We seek the strain along [110] under uniaxial stress at which NaGe5 (P-42_1m) attains a volume per atom of 20.32 Å³ to within 0.03 Å³, determining it through PBEsol calculations in GPAW. Calculations are available only at -2, -1, 0, +1 and +2 %, so the answer has to be drawn from these settings.

At 0 %, the initial calculation yields 20.48 Å³. The result so far was too high, and since stretching a crystal usually gives it more volume, the next run used -2 %, which gave 20.21 Å³.

A linear estimate based on the two latest runs gives roughly -1.2 %, and the calculation at the closest available setting, -1 %, returns 20.34 Å³. This lies within the tolerance, and the search ended there.

All of the runs mentioned in this section appear in the table below, listed in the order they were performed.

```
strain (%)  volume per atom (Å³)
0                          20.48
-2                         20.21
-1                         20.34
```